Among 8 crystals of three elements, I search for a maximum zone-centre phonon frequency without LO shift of 907.12 cm⁻¹ within 4.00 cm⁻¹, using PBEsol in the unnamed code for one candidate after another.

Each candidate's mean atomic mass is known beforehand and appears below.

| candidate | structure | mean atomic mass (u) |
|---|---|---|
| BaMo3Te3 | P6_3/m | 115.43 |
| Mg2SeS | Pmn2_1 | 39.91 |
| Na3NbO8 | I-42m | 24.16 |
| NbWMo2 | F-43m | 117.16 |
| ZrInNi2 | P6_3/mmc | 80.86 |
| ZrTaAl2 | P4/mmm | 81.53 |
| TaNbSi2 | Heusler | 82.51 |
| AgIr2W | P4/mmm | 169.04 |

I chose candidates with this in mind: among crystals of three elements, earlier results show that the maximum zone-centre phonon frequency without LO shift is mostly lower where the mean atomic mass is higher. Starting with TaNbSi2, I obtain a maximum zone-centre phonon frequency without LO shift of 270.76 cm⁻¹. To bring the value up, I pick Na3NbO8, with a lower mean atomic mass (24.16 u), and get 904.48 cm⁻¹. With this result, the search is complete. This is the crystal I was after.